I looked for the strain along [110] under uniaxial stress at which the volume per atom of Na4H3F (Pm-3m) reaches 13.73 Å³, within 0.01 Å³, by calculating it with rev-vdW-DF2 in CP2K 2026.2. Only -1, -0.5, 0, +0.5 and +1 % can be used as settings.

I started at 0 %, which gives 13.69 Å³. I found the value to be too low. As stretching a crystal usually gives it more volume, the next setting to try was +1 %, and it gave 13.78 Å³.

Drawing a straight line through the two most recent results puts the target at roughly +0.44 %. The nearest setting I can use is +0.5 %. It gives 13.73 Å³. This falls within the tolerance, which ends the search after three runs.